Determination of the shear strain between [100] and [001] at which Hf2Ta2NbC5 (Imm2) attains a specified mean nearest-neighbour distance

At what shear strain between [100] and [001] does the mean nearest-neighbour distance of Hf2Ta2NbC5 (Imm2) reach 2.2110 Å, within 0.0010 Å? Calculations with PET-OMAD-S in UPET 0.3.1 are used to answer this. Calculations are available at the following settings only: 0, +0.75, +1.5 and +2.25 %.

The first calculation, at 0 %, yields 2.2312 Å. At the extreme setting used first, the value was too high. This leaves only the settings on one side to be tried. The run at +1.5 % gives 2.2187 Å. The straight line through the two most recent results meets the target at about +2.42 %. The nearest possible setting is +2.25 %, and it gives 2.2115 Å. The result meets the target within the tolerance, and the search stops here, after three runs.